Finding which of the 12 crystals that contain barium has a shear modulus of 33.68 GPa, within 3.00 GPa, meant calculating the candidates one after the other, which I did with r2SCAN in VASP.

The table below lists the formation energy of each candidate, taken from earlier calculations.

| candidate | formation energy (eV/atom) |
|---|---|
| BaZrO3 (cubic perovskite) | -3.6524 |
| BaSrPb4 (P2/m) | -0.5921 |
| BaIn3 (Cu3Au type) | -0.3328 |
| Ba5Se4S (Immm) | -2.3940 |
| BaMgSi (P4/nmm) | -0.4759 |
| Ba2TiSnO6 (P4mm) | -2.9572 |
| BaPbO3 (Imma) | -1.9555 |
| Ba2AlOsSe6 (Fm-3m) | -0.9425 |
| BaMg2Bi2 (P-3m1) | -0.7982 |
| BaGeF6 (R-3m) | -3.3777 |
| BaAgAs (P6_3/mmc) | -0.9523 |
| Ba2AgSbO6 (I4/m) | -1.9621 |

For crystals that contain barium, earlier results show the formation energy and shear modulus mostly move in opposite directions: where the formation energy is higher, the shear modulus is mostly lower. That guided the choice.

1. The search began with Ba2AgSbO6, at 43.83 GPa.
2. Since the result was above the target, I moved to BaPbO3, with a higher formation energy of -1.9555 eV/atom, and got 41.68 GPa.
3. Being too high, the result pointed to a crystal with a higher formation energy. That was Ba2AlOsSe6, at -0.9425 eV/atom, with a result of 23.77 GPa.
4. To bring the value up, the next candidate needed a lower formation energy, so I took BaAgAs (-0.9523 eV/atom), which gave 32.53 GPa.

This is therefore the crystal the search was meant to find, reached after four runs.